This record addresses the following question: which of 11 crystals that contain oxygen has a minimum direct gap of 3.30 eV, within 0.07 eV? The minimum direct gap is calculated for one candidate at a time with PBE in GPAW.

The table below lists, for each candidate, the formation energy obtained in earlier calculations.

| candidate | structure | formation energy (eV/atom) |
|---|---|---|
| Zr2HfPb3O9 | Amm2 | −2.49 |
| LaTiAlSnO6 | F-43m | −2.70 |
| Si3SnO8 | P3m1 | −2.26 |
| TiAl2PbO6 | I-42m | −2.30 |
| ZrHfGe2O8 | I-4m2 | −2.52 |
| SrZrO3 | Imma | −3.30 |
| HfSn2O6 | P-3m1 | −2.05 |
| NaLaSn2O6 | C2/m | −2.01 |
| LaScO3 | P-3m1 | −3.28 |
| LuY3O6 | R3 | −3.53 |
| Y2TiO5 | Cmcm | −3.37 |

In earlier results for crystals that contain oxygen, the minimum direct gap was mostly smaller when the formation energy was higher. This tendency is used to select among the candidates.

1. Calculated first, LuY3O6 has a minimum direct gap of 4.51 eV.
2. As the result exceeds the target, the next candidate should have a higher formation energy. LaTiAlSnO6, with −2.70 eV/atom, yields 2.15 eV.
3. The straight line through the two most recent results reaches the target at a formation energy of about −3.10 eV/atom. LaScO3, whose formation energy of −3.28 eV/atom is nearest, yields 3.04 eV.
4. A linear estimate from the last two results places the target near a formation energy of −3.45 eV/atom. The closest remaining candidate is Y2TiO5, at −3.37 eV/atom, which yields 3.28 eV.

This crystal is the one that was sought, and the search ends here.